### Tuning the mean nearest-neighbour distance of ReW3Se4S4 (P3m1) by biaxial strain in the (0001) plane

I wanted to find the biaxial strain in the (0001) plane at which ReW3Se4S4 (P3m1) had a mean nearest-neighbour distance of 2.440 Å, to within 0.001 Å, and ran r2SCAN+D3(BJ) calculations in VASP to find it. Only the settings -2, -1, 0, +1 and +2 % were available for runs, so I could not check anything in between.

Starting at +2 %, I got 2.453 Å. The result so far was too high, and stretching a crystal usually moves its atoms apart. That pointed to +1 % as the next setting, which gave 2.448 Å. Drawing a straight line through the last two results put the target at roughly -0.6 %, so I ran the closest available setting, -1 %. It gave 2.439 Å. With that run inside the tolerance, the search was complete after three runs.

For reference, these were all the runs, in the order they were done:

```
strain (%)  mean nearest-neighbour distance (Å)
2                                         2.453
1                                         2.448
-1                                        2.439
```